**The volume per atom of Al2O3 (R-3c) and the pressure that delivers it**

We set out to find which pressure gives Al2O3 (R-3c) a volume per atom of 8.06 Å³, within 0.02 Å³, by calculating with PET-MAD-S 1.6 in UPET 0.3.1. Any answer has to come from a short list, since runs are available at 0, 5, 10 and 15 GPa and nowhere in between.

Starting at 0 GPa, we obtain 8.51 Å³.
At this point the value is too high. It is well established that pressure lowers the volume per atom, so 10 GPa is the sensible next step. It gives 8.19 Å³.
On a straight line through the last two points, the target falls at about 14.1 GPa. The closest setting we can use is 15 GPa, and it yields 8.05 Å³.
That is within the tolerance, so the search stops here.